Finding a crystal with a set maximum zone-centre phonon frequency without LO shift among crystals of space group P3m1 that contain arsenic

Out of 12 crystals of space group P3m1 that contain arsenic, we want the one with a maximum zone-centre phonon frequency without LO shift of 349 cm⁻¹ within 10 cm⁻¹. The maximum zone-centre phonon frequency without LO shift comes from GFN1-xTB calculations in tblite, done candidate by candidate. The table below lists the volume per atom of each candidate, taken from earlier calculations.

```
candidate    volume per atom (Å³)
Al3Ga3As5P                   22.6
AlB3AsP3                     14.5
Al6SbAs5                     22.3
Al2GaIn3As6                  24.7
Ga6SbAs5                     24.9
AlGa2BAs4                    20.6
Al2GaAs3                     22.4
In6SbAs3P2                   28.4
Al6SbAs3P2                   22.0
Al3AsP2                      21.5
In6SbAs5                     29.2
Ga2In3AsN6                   15.1
```

For crystals of space group P3m1 that contain arsenic, earlier results show a maximum zone-centre phonon frequency without LO shift that is mostly lower where the volume per atom is larger. We let this guide which candidate to try. Our first calculation is for Al3Ga3As5P: 404 cm⁻¹. To bring the value down we choose a larger volume per atom: Al2GaIn3As6 has 24.7 Å³ and gives 346 cm⁻¹. That meets the target of 349 cm⁻¹ within the tolerance, and the search stops here.